### Locating a target transverse strain for ZrHf3O8 (Amm2) by scanning the strain along [001] under uniaxial stress

This work finds, by PET-OMAD-S calculations with UPET, the strain along [001] under uniaxial stress for which the transverse strain of ZrHf3O8 (Amm2) equals 0.05 % to within 0.01 %. We considered exclusively the values -1, -0.5, +0.5 and +1 %.

A first calculation at +0.5 % returns -0.05 %. Because a crystal that is stretched in one direction usually shrinks across it, a result that is too low points to -1 % as the next setting. This run gives 0.10 %. Following a straight line through the latest pair of runs points to roughly -0.50 %. The calculation at -0.5 % returns 0.05 %. Since this matches the target of 0.05 % within the tolerance, no further runs are needed.